## Screening crystals of space group Pm for a target bulk modulus

The candidates are 12 crystals of space group Pm. The goal is a bulk modulus of 112 GPa, within 4 GPa. Each candidate is calculated separately with SevenNet-l3i5+D3(BJ) in SevenNet. Each candidate has a volume per atom from earlier calculations. These values are collected in the following table.

| candidate | volume per atom (Å³) |
|---|---|
| Ge3Sn3N8 | 14.61 |
| In8Te3Se3S2 | 31.12 |
| GdY3Sc4O12 | 12.37 |
| W3MoTe2Se6 | 21.20 |
| Ga4Se3S | 23.82 |
| InBi2SbTe4S2 | 28.95 |
| Bi2Sb2Te5Se | 31.71 |
| SiGe2Sn3N8 | 14.08 |
| Si3Ge2SnN8 | 11.93 |
| BiSb3Te2Se4 | 28.24 |
| ZrHfSeS5 | 20.71 |
| Ga8Te3Se3S2 | 26.08 |

Among crystals of space group Pm, a larger volume per atom mostly goes with a lower bulk modulus. The search uses this to choose the next candidate. Candidate one is Bi2Sb2Te5Se. It yields 36 GPa. The result lies below the target. The search moves to a smaller volume per atom. The next candidate is ZrHfSeS5, with 20.71 Å³. It yields 30 GPa. For ZrHfSeS5, the value went the wrong way. The volume per atom alone does not determine the result. The search goes on. Since the value is too low, the next crystal needs a smaller volume per atom. GdY3Sc4O12 has a volume per atom of 12.37 Å³. Its calculated value is 165 GPa. Fitting a straight line to the last two results gives a volume per atom of about 15.64 Å³. Of the candidates left, Ge3Sn3N8 is closest, with 14.61 Å³. It yields 99 GPa. The last two results define a straight line in volume per atom. This line meets the target near 14.17 Å³. SiGe2Sn3N8 is nearest to that, at 14.08 Å³, and gives 110 GPa. Its result matches the target of 112 GPa within the tolerance. This crystal is the one sought.